**Target minimum direct gap among crystals of three elements**

The aim was to find which of 9 crystals of three elements had a minimum direct gap of 2.7 eV, within 0.1 eV. The minimum direct gap was calculated for one candidate at a time with BLYP in Quantum ESPRESSO 7.5. The crystal structures had been relaxed with PBEsol beforehand.

Each candidate's mean atomic mass, known beforehand, is given in the table below.

```
candidate  structure  mean atomic mass (u)
ZrHfO4          R-3m                  55.6
ScAlN2          R-3m                  25.0
NaBiF6           R-3                  43.2
Rb2Ni3S4        Fmmm                  52.8
Ba2PCl          R-3m                  85.3
Pb4SeS3        Pm-3m                 125.5
ZnSO4          F-43m                  26.9
ZnTeO4         F-43m                  42.8
Na4LiF5         R-3m                  19.4
```

The candidates were ordered using earlier results for crystals of three elements: in those, a higher mean atomic mass mostly meant a smaller minimum direct gap. ZnTeO4 came first and gave a minimum direct gap of 1.7 eV. Since the value fell short of the target, ScAlN2, with its lower mean atomic mass of 25.0 u, was taken next, giving 2.7 eV. Its result matched 2.7 eV within the tolerance, which made it the crystal looked for.